A value of the biaxial strain in the (100) plane is looked for at which the Fermi velocity of TaCoIrRu (Pmmm) lies within 0.01 ×10⁵ m/s of 4.14 ×10⁵ m/s. The calculations are done in VASP with revTPSS. The crystal structures used here had been relaxed beforehand with a different method, r2SCAN. Runs are restricted to a fixed set of settings, namely -1.5, -1, -0.5 and 0 %.

The search is started at 0 %, where 3.95 ×10⁵ m/s is obtained. A value that is too low was found at the first setting, which lies at the edge of the available range. All remaining candidates are on one side of it. -1 % is therefore chosen, and the result is 4.14 ×10⁵ m/s. This is within the tolerance, so the search is complete.